# Density of BaTiSnPbO6 (F-43m) as a function of strain along [001] under uniaxial stress

Problem: at which strain along [001] under uniaxial stress does the density of BaTiSnPbO6 (F-43m) reach 7.507 g/cm³, within 0.008 g/cm³? Calculations with PBE in Quantum ESPRESSO answer this. The set of settings for which results can be obtained is limited to -2.4, -1.2, 0, +1.2 and +2.4 %.

First run: +2.4 %, result 7.372 g/cm³. The value so far is too low. Since stretching a crystal usually lowers its density, the next run uses 0 %. It gives 7.452 g/cm³.

The linear estimate from the last two runs is about -1.6 %. The next run is at the nearest setting, -1.2 %, and gives 7.492 g/cm³. The step was in the right direction but too small. At -2.4 %, further along, the value is 7.530 g/cm³. No setting meets the tolerance. The target 7.507 g/cm³ lies between the results for -2.4 % and -1.2 %, which are neighbours, but neither result is close enough. The closest is -1.2 %, with 7.492 g/cm³. A straight line between the two results reaches the target at about -1.7 %.